Which strain along [1-100] under uniaxial stress brings the transverse strain of Al5GaN6 (P31m) to a set value

Using PBE in VASP 6.6.1, we calculate the transverse strain of Al5GaN6 (P31m) at several values of the strain along [1-100] under uniaxial stress until it reaches 0.225 %, within 0.020 %. Here the available settings are -1, -0.5, +0.5 and +1 %, and results exist for no others.

The search opens with a run at +0.5 %, which gives -0.121 %. We know that a crystal that is stretched in one direction usually shrinks across it. With the value so far too low, this tells us to continue with -0.5 %, and that run yields 0.117 %. Drawing a straight line through the last two results, we expect the target near -0.95 %. We therefore run at -1 %, the closest available setting, and obtain 0.234 %. That is close enough to the target, and the search is complete after three runs.